### A crystal with a chosen density among crystals that contain tin

Which of these 12 crystals that contain tin comes to a density of 4.740 g/cm³, within 0.100 g/cm³? Each is calculated in turn with PBE+D3(BJ) using VASP. The candidates and their known mean atomic masses are as follows.

```
candidate,structure,mean atomic mass (u)
GeSnSe4,C2/m,84.5
MoSnTe4,P2_1/m,120.8
TiSnSe2S2,P2/m,64.8
Sn3SeS5,R3,66.2
WSnSe2N2,P4mm,81.4
NbSn3S8,P-6m2,58.8
TaRe2SnSe3S5,P3m1,89.1
Pt2SnSe5S,Cm,104.0
ZrGe2SnO8,Pmm2,40.3
NbSn3Se4S4,Pm,74.4
MgSnO3,P4mm,38.2
ZrGe2SnSe8,Pmm2,82.2
```

Earlier results for crystals that contain tin show that those with a higher mean atomic mass mostly have a higher density. This guides the choice among the candidates.

First comes ZrGe2SnSe8, whose density is 5.697 g/cm³. To lower the result, we choose TiSnSe2S2, whose mean atomic mass of 64.8 u is lower. The calculation gives 4.907 g/cm³. The last two results, joined by a straight line, reach the target at a mean atomic mass of about 61.1 u. Next comes NbSn3S8, the closest left at 58.8 u, which gives 4.672 g/cm³. Its value matches the target of 4.740 g/cm³ within the tolerance, so this is the crystal the search looked for.